**Searching among crystals that contain scandium for a target band gap**

Which of 10 crystals that contain scandium has a band gap of 1.17 eV, within 0.20 eV? To find out, the band gap was calculated for one candidate after another with LAK in VASP. Before these calculations, the structures were relaxed using a different method, PBEsol. The table below gives the mean atomic mass of every candidate, which was known beforehand.

```
candidate   structure  mean atomic mass (u)
Sc3BN4             Pm                  25.2
Sc2TiSiO7          Cm                  25.3
LaSc2InO6         R32                  44.0
LuScMn2O6       P-3m1                  42.6
ScAlO3            R3c                  24.0
SrCaScIrO6      F-43m                  46.1
YScN2            C2/m                  40.5
Sc4InN5          C2/m                  36.5
SrSc2HfO6         R32                  45.2
ScFe2BiO6          R3                  46.2
```

Earlier results for crystals that contain scandium show that those with a higher mean atomic mass mostly have a smaller band gap, and this was used to guide the choice of candidates.

1. First, LuScMn2O6 was calculated, and the result is 0.00 eV.
2. The result falls short of the target, so Sc4InN5 was chosen for its lower mean atomic mass (36.5 u). It gives 1.32 eV.

The result is within the tolerance of the target, which means this is the crystal being looked for. The search took two runs.